## Finding the biaxial strain in its plane at which ZrHfSnSe6 (single layer) reaches a target band gap

This section determines which biaxial strain in its plane brings the band gap of ZrHfSnSe6 (single layer) to 0.51 eV within 0.01 eV, using LDA in SIESTA. All calculations start from structures relaxed beforehand with PBEsol. Calculations are available only at 0, +1.5, +3 and +4.5 %.

Beginning at 0 %, the calculation returns 0.36 eV. A value that is too low at the extreme setting of the range leaves only one direction open. The search continued with +3 % and obtained 0.51 eV. This lies within the tolerance, and the search ends after two runs.